Target: an electron affinity of 4.10 eV ± 0.04 eV, sought among 9 films that contain gallium. Each candidate is a separate r2SCAN calculation in VASP 6.6.1. Structures were taken as relaxed with PBE prior to the calculations reported here.

Values of band gap from earlier calculations are listed for every candidate below.

```
candidate            crystal structure                    film  band gap (eV)
Ga2O3(100)                        C2/m                   6.1 Å          2.635
AlGaO3(0001)                       R-3                  17.9 Å          4.215
AlGaSbP(11-20)                     R3m                   8.3 Å          1.188
Al5Ga3In2N10(11-20)                  –  8 Å, In at the surface          1.584
GaIn5As6(010)                       Cm                  13.0 Å          0.768
Ga2AsP(11-20)                      R3m                   8.0 Å          1.153
GaInAsN(11-20)                    P3m1                   7.4 Å          0.368
GaCuSeS(010)                        Cc                  11.7 Å          1.279
Ga5As4P(11-20)                     R3m                   6.0 Å          0.603
```

For films that contain gallium, earlier results link a larger band gap to a smaller electron affinity in most cases, so candidates were chosen with this in mind.

The first candidate is Ga5As4P(11-20), with an electron affinity of 4.72 eV. Too high. Moving to a larger band gap, the search takes Al5Ga3In2N10(11-20), at 1.584 eV, which returns 3.74 eV. On a linear estimate the target corresponds to a band gap of about 1.224 eV. Among those left, AlGaSbP(11-20) lies closest with 1.188 eV. Its result is 4.05 eV. Draw a straight line through the last two results. It reaches the target near a band gap of 1.124 eV. The closest remaining candidate is Ga2AsP(11-20) (1.153 eV), and it gives 4.11 eV. This crystal meets the target within the tolerance, and the search finished after four runs.